We want to find the pressure at which the volume per atom of InNi2Au2Pd2Ge (P3m1) comes to 15.83 Å³, to within 0.03 Å³, and use SevenNet-l3i5 calculations in SevenNet 0.13.0 for this purpose. The calculations can only be run at the following settings: 0, 1.5, 3 and 6 GPa.

We start at 0 GPa and obtain 16.20 Å³. Our current result is too high. We know from physics that pressure lowers the volume per atom. This points to 3 GPa as the next setting, and the calculation gives 15.82 Å³. This is within the tolerance of the target, so the search ends here.